We look for a crystal with a Young's modulus of 57.5 GPa, within 7.0 GPa, among 10 crystals of space group I-4 that contain oxygen. Candidates are calculated one at a time with MACE-MPA-0, using MACE. The following table gives the formation energy of the candidates, based on earlier calculations.

| candidate | formation energy (eV/atom) |
|---|---|
| LiCdPO4 | −2.20 |
| BeTeO4 | −1.55 |
| Zn4SiSnO8 | −1.84 |
| Cd4SiGeO8 | −1.73 |
| SrCaAu4O8 | −1.20 |
| LiAgB2O4 | −1.93 |
| ScTaSi2O8 | −3.03 |
| ZnCu2SnO4 | −1.06 |
| LaTaSi2O8 | −3.00 |
| YTaSi2O8 | −3.05 |

Earlier results for crystals of space group I-4 that contain oxygen show that those with a higher formation energy mostly have a lower Young's modulus. This guides the choice of candidates.

First, LaTaSi2O8 is calculated, giving 115.1 GPa.

That is too high. A candidate with a higher formation energy is needed, so LiCdPO4 (−2.20 eV/atom) comes next and gives 58.3 GPa.

This crystal meets the requirement, and the search ends here.